Among 11 films that contain lithium, we want one with an ionisation energy of 6.0 eV, give or take 0.1 eV. The calculations use PBEsol in Quantum ESPRESSO and treat one candidate per run.

Earlier calculations give the band gap of each candidate, listed in the table below.

```
candidate          crystal structure                     film  band gap (eV)
LiInS2(11-20)                      –    8 Å, S at the surface           2.47
NaLiH4N2(010)                   Fdd2                   10.5 Å           2.32
Na2Li8O5(111)                      –  13 Å, Na at the surface           0.18
Na3LiS4(11-20)                 P-6m2                    8.6 Å           1.26
CaLiGaAs2(11-20)                P3m1                    6.2 Å           0.73
LiInCl2(001)                       –   9 Å, Li at the surface           2.43
Li2S(110)               antifluorite                   12.0 Å           3.47
BaLiTeF(100)                  P4/nmm                    4.5 Å           2.21
CaLi2GeO4(100)                 I-42m                    7.7 Å           3.45
Li2Ga2SeS3(11-20)                  –   8 Å, Se at the surface           1.94
LiNbS3(11-20)                    R-3                    9.2 Å           0.81
```

Among films that contain lithium, a larger band gap has mostly gone with a higher ionisation energy in earlier results, and the search uses this to choose the next candidate.

Our first calculation, for BaLiTeF(100), gives an ionisation energy of 4.8 eV.

Since the value is too low, we pick CaLi2GeO4(100), whose band gap is larger at 3.45 eV. The calculation gives 7.1 eV.

A linear estimate based on the last two results points to a band gap of about 2.86 eV. The nearest candidate still available is LiInS2(11-20), with 2.47 eV. It gives 6.4 eV.

Since the value is too high, we pick NaLiH4N2(010), whose band gap is smaller at 2.32 eV. The calculation gives 4.0 eV.

The result is below the target. We move to a crystal with a larger band gap, LiInCl2(001) at 2.43 eV, and obtain 5.9 eV.

Its result is within the tolerance, so the search stops here with this crystal as the answer.